We look for the pressure that gives In (I4/mmm) a product of resistivity and mean free path of 7.20 ×10⁻¹⁶ Ω m², within 0.04 ×10⁻¹⁶ Ω m². Each run is a PBE calculation in VASP. The available settings are 0, 1, 2, 3 and 4 GPa. No other values can be used.

The search starts at 4 GPa, with a result of 6.83 ×10⁻¹⁶ Ω m². The first run used the setting at one end of the range, and its value is too low. Only settings on one side are left. The next run uses 2 GPa. It gives 7.12 ×10⁻¹⁶ Ω m². From the last two runs, a straight line points to about 1.4 GPa. We use 1 GPa, the nearest available setting. The result is 7.31 ×10⁻¹⁶ Ω m². The target 7.20 ×10⁻¹⁶ Ω m² lies between the results for 1 GPa and 2 GPa. These two settings are neighbours. Neither result is within the tolerance. The closest is 2 GPa, with 7.12 ×10⁻¹⁶ Ω m². A straight line between the two results reaches the target at about 1.6 GPa.